# Crystals that contain germanium: selection by band gap

Which of 15 crystals that contain germanium has a band gap of 2.2 eV, within 0.2 eV? The band gap is calculated with HSE06 in VASP 6.6.1, one candidate at a time. The structures used were those relaxed previously with r2SCAN, a separate method.

The table below gives the known mean atomic mass of every candidate.

```
candidate	structure	mean atomic mass (u)
SiGe7	Amm2	67.06
Ge2Sb2Te5	Cm	114.09
CuAgHgGeSe4	Ama2	95.06
Zr2HfGeO8	Cm	46.80
Si7Ge	P-43m	33.65
Cu2GeSe3	Cc	72.77
Ge2SiN4	P2_1/m	32.77
ZrSiGe2O6	Pmm2	36.06
Si5Ge	P-6m2	35.51
MgGeN2	R-3m	31.24
Si4Ge11Sn	Pm	64.37
LaGeNO2	I2_12_12_1	51.51
Ge4SnC5	I-4m2	46.93
ScGe2SbTe5	Cm	105.55
Cu2Ge	P-62m	66.57
```

Within crystals that contain germanium, earlier data show that crystals with a higher mean atomic mass mostly have a smaller band gap. This is used to direct the search. The search begins with CuAgHgGeSe4. Its band gap is calculated as 0.0 eV. As the value is below the target, Si4Ge11Sn is tried next, having a lower mean atomic mass (64.37 u). It yields 0.7 eV. The result falls short of the target, so the search turns to a lower mean atomic mass. With ZrSiGe2O6, whose mean atomic mass is 36.06 u, the value is 2.7 eV. A linear estimate places the target at a mean atomic mass of about 43.14 u. Among the remaining candidates, Zr2HfGeO8 is nearest with 46.80 u, and its result is 5.3 eV. Contrary to expectation, the result for Zr2HfGeO8 moved away from the target. This shows that the mean atomic mass alone is not decisive. The search proceeds. Since the result is too high, LaGeNO2 is chosen next for its higher mean atomic mass of 51.51 u. The result is 1.1 eV. Since the result is too low, Ge4SnC5 is chosen next for its lower mean atomic mass of 46.93 u. The result is 2.2 eV. With the target at 2.2 eV, this result is close enough, and the search concludes with this crystal.